Question: at which thickness of a hydrogen-capped film with (11-20) faces does the band gap of SiGe3 (P3m1) reach 1.96 eV, within 0.05 eV? We answer this with LDA calculations in CP2K. The crystal structures were relaxed beforehand with PBEsol. The list of possible settings is fixed: 5.9, 7.9, 9.9 and 11.9 Å. Runs at other settings are not possible.

We start at 11.9 Å. The result is 0.92 eV. Run one sat at the edge of the available settings. The value it gave was too low. So the search can only move one way from here. Next up is 9.9 Å, which gives 1.17 eV.

We moved in the right direction but fell short. So we go on to 7.9 Å. The result is 1.44 eV. The last change helped but did not reach the target. We go further, to 5.9 Å, and get 1.98 eV. The result falls within the tolerance. The search is done, with four runs in total.